For Sr2ZrHfO6 (P4/mmm), the pressure is sought at which the volume per atom equals 13.56 Å³ within a tolerance of 0.03 Å³. The calculations use PBEsol in VASP. At settings other than 0, 2, 4, 6 and 8 GPa, no runs could be done.

At 2 GPa, the first calculation yields 13.77 Å³. It is known that pressure lowers the volume per atom. With the current value too high, the search therefore moves to 4 GPa, where the result is 13.62 Å³. The last step went in the right direction but not far enough. The next run is at 6 GPa, further along, and gives 13.48 Å³. The target of 13.56 Å³ falls between the results for 4 GPa and 6 GPa, two adjacent settings, and outside the tolerance of both. The result for 4 GPa, 13.62 Å³, is the closer. Connecting the two results by a straight line gives about 4.9 GPa as the point where the target is reached.